Searching crystals that contain zirconium for a chosen density

The goal here is to find, among 13 crystals that contain zirconium, a crystal with a density of 4.366 g/cm³, within 0.200 g/cm³. Each candidate is calculated separately with PET-OMAD-S+D3(BJ) in UPET.

Before the search begins, the mean atomic mass is known for every candidate. The table lists these values.

| candidate | mean atomic mass (u) |
|---|---|
| ZrSi2GeO8 (Pm) | 29.0 |
| BaZrO3 (cubic perovskite) | 55.3 |
| ZrHf2TiO8 (Amm2) | 52.0 |
| Ba2ZrTiO6 (Fm-3m) | 51.0 |
| ZrHfO4 (Cmmm) | 55.6 |
| ZrSnPb2O6 (Amm2) | 72.0 |
| Zr3Si3N8 (C2) | 33.6 |
| ZrSiSe (P4/nmm) | 66.1 |
| SrZrO3 (cubic perovskite) | 45.4 |
| ZrHf3O8 (Pmm2) | 62.9 |
| ZrHfSi2Se2 (Imma) | 80.6 |
| Li8ZrSnO8 (Amm2) | 21.9 |
| ZrHf3Si4Se4 (I4mm) | 87.9 |

In earlier results for crystals that contain zirconium, the mean atomic mass and the density mostly rise together, so a higher mean atomic mass points to a higher density. This guides the choice.

A first calculation for ZrHf2TiO8 gives 8.268 g/cm³. Too high. The next choice is Li8ZrSnO8, with a lower mean atomic mass of 21.9 u, and it yields 3.621 g/cm³. From a linear estimate, a mean atomic mass of about 26.7 u should hit the target. Of the remaining crystals, ZrSi2GeO8 is closest at 29.0 u, and its result is 5.183 g/cm³. The search ends without finding the crystal. As the rule guiding the search and the results so far suggest, its mean atomic mass should be between 21.9 u and 29.0 u. No candidate that has not yet been tried lies in this interval. Of the crystals computed, Li8ZrSnO8 gave the closest value, 3.621 g/cm³.